Target uniaxial stress for AlNi (CsCl type), varying the strain along [110] under uniaxial stress

For AlNi (CsCl type), the strain along [110] under uniaxial stress is varied until the uniaxial stress is -2.2 GPa within 0.4 GPa. Each run is an HSE06 calculation in the unnamed plane-wave code. The settings open to us are limited to -2, -1, +1 and +2 %.

The first run, at +2 %, gives 2.7 GPa. Next run: +1 %, chosen because the value is too high and more stretching needs more tensile stress. It gives 1.9 GPa. The last step went the right way but not far enough, so the next run is at -1 %, further on. It gives -2.1 GPa. Close enough to -2.2 GPa, and the search stops here.